One candidate at a time, the density of 10 crystals of space group C2 is calculated with PBE in VASP 6.6.1 until one lies within 0.200 g/cm³ of 3.433 g/cm³.

Each candidate's mean atomic mass, known beforehand, appears in the table below.

| candidate | mean atomic mass (u) |
|---|---|
| TiGe2O6 | 32.12 |
| Sb2AsPO10 | 36.39 |
| V2ZnO6 | 29.25 |
| MnZnSb2O7 | 43.26 |
| Zn2GeO3 | 41.90 |
| Zn2GeP2I2 | 74.16 |
| Hf2Nb4B3C2 | 71.37 |
| Ta3Nb3C2N4 | 75.13 |
| ZnAg2SiSe4 | 78.14 |
| Si2GeSnO8 | 31.29 |

Among crystals of space group C2, a higher mean atomic mass has mostly gone with a higher density in earlier results. The choice of candidates follows this trend.

1. Starting with Ta3Nb3C2N4, the calculation gives 10.588 g/cm³.
2. This is too high, so a crystal with a lower mean atomic mass is next: V2ZnO6, with 29.25 u. It gives 3.387 g/cm³.

With this result, the crystal sought has been found.